Target: a band gap of 2.25 eV for Na2S (antifluorite), within 0.01 eV. To get there, the thickness of a film with (110) faces is changed and each run is calculated in VASP with LDA. Runs can be done only at 6.8, 11.3, 15.8 and 20.3 Å.

First run at 6.8 Å: 1.98 eV. First run used the outermost setting, and the value was too low. That leaves settings on one side only. Next: 15.8 Å, which gives 2.23 eV. Not yet at the target, though the trend is right. At 20.3 Å the result is 2.25 eV. This meets the target of 2.25 eV. Search ends.

All runs described above are listed below in the order they were made.

```
thickness (Å)  band gap (eV)
6.8                     1.98
15.8                    2.23
20.3                    2.25
```